### Finding the pressure that gives Co2Ge (P6_3/mmc) a chosen volume per atom

Calculations with PBEsol, run in VASP, can tell us at which pressure the volume per atom of Co2Ge (P6_3/mmc) comes to 10.7 Å³, within a tolerance of 0.1 Å³. The calculations can only be carried out at a fixed set of settings, namely 0, 5, 10 and 20 GPa.

A first calculation at 0 GPa yields 11.1 Å³. It is known that pressure lowers the volume per atom. Because the result obtained so far is too high, the next run uses 5 GPa, and it yields 10.9 Å³. If the result changed in a straight line, the target would lie at about 10.0 GPa. The run at 10 GPa, the nearest available setting, gives 10.7 Å³. This is close enough to the target of 10.7 Å³, so the search stops after three runs.